I wanted to find, among 10 crystals of two elements, one with a minimum direct gap of 2.7 eV give or take 0.2 eV. Each candidate was calculated in turn with PBE+D3 in Quantum ESPRESSO.

For each candidate, the formation energy is known from earlier calculations and is shown below.

| candidate | structure | formation energy (eV/atom) |
|---|---|---|
| Bi2Te3 | R-3m | -0.24 |
| SiO2 | rutile | -2.69 |
| SiO2 | P3_221 | -2.81 |
| AlN | P6_3/mmc | -1.35 |
| GeO2 | rutile | -1.68 |
| La2O3 | P-3m1 | -3.44 |
| Li2Se | antifluorite | -1.33 |
| SiO2 | P4_12_12 | -2.80 |
| MgCl2 | R-3m | -1.98 |
| GeO2 | P3_121 | -1.64 |

I chose the next candidate using a trend from earlier results: for crystals of two elements, a higher formation energy mostly means a smaller minimum direct gap.

First I calculated MgCl2 and got 5.5 eV. Since the value is too high, the next choice is Bi2Te3, whose formation energy is higher at -0.24 eV/atom. The result is 0.2 eV. Fitting a straight line to the last two results, the target should be at a formation energy of roughly -1.06 eV/atom. The closest remaining candidate is Li2Se (-1.33 eV/atom), which gives 3.6 eV. So the search ends without a result this time. Given what I've computed and the rule I followed, a formation energy between -1.33 eV/atom and -0.24 eV/atom is what I'd need, but there's no untried candidate left in that range. The value that came closest was that of Li2Se, 3.6 eV, and that was after three runs.